We ask at which share of P replaced by As the mean nearest-neighbour distance of Al3InP4 (I-42m) reaches 2.400 Å, within 0.004 Å, and answer this with calculations using r2SCAN in the unnamed plane-wave code. Only the settings 0, 25, 50, 75 and 100 % enter the calculations, so the answer must come from among them.

A first run at 75 % returns 2.431 Å.

This is too high, and a single run does not show which way to go, so a second run follows at 25 %. It gives 2.402 Å.

With this result inside the tolerance, the search concludes.